Our question: at what share of Zn replaced by Pt does the density of ZnNi (P4/mmm) reach 15.6 g/cm³, within 0.4 g/cm³? We answer it with PET-OMat-S calculations in UPET. The available settings are 0, 33.3, 66.7 and 100 %. No values in between can be computed here.

We start at 33.3 %. The result is 11.1 g/cm³. Too low. We need a second point to see which way the value moves. At 100 % it is 15.8 g/cm³. The result lies within the tolerance. The search is over after two runs. We can go one step further on paper. Interpolating between runs, 15.6 g/cm³ exactly would come at about 97.2 %.